For Si2GeSn (R3m), we need the strain along [0001] under uniaxial stress at which its mean nearest-neighbour distance comes to 2.4686 Å within 0.0005 Å. We find it with GFN1-xTB runs in tblite. We can run at -1, -0.5, 0, +0.5 and +1 % only.

We start at 0 % and obtain 2.4711 Å. The value so far is too high. Since stretching a crystal usually moves its atoms apart, the next run uses −1 %, which gives 2.4658 Å. A straight line through the last two runs reaches the target at about −0.47 %. The nearest available setting is −0.5 %, which gives 2.4684 Å. This lies within the tolerance of the target, so the search ends after three runs.

Each of the runs just described is listed below, in the order in which it was made.

| strain (%) | mean nearest-neighbour distance (Å) |
|---|---|
| 0 | 2.4711 |
| −1 | 2.4658 |
| −0.5 | 2.4684 |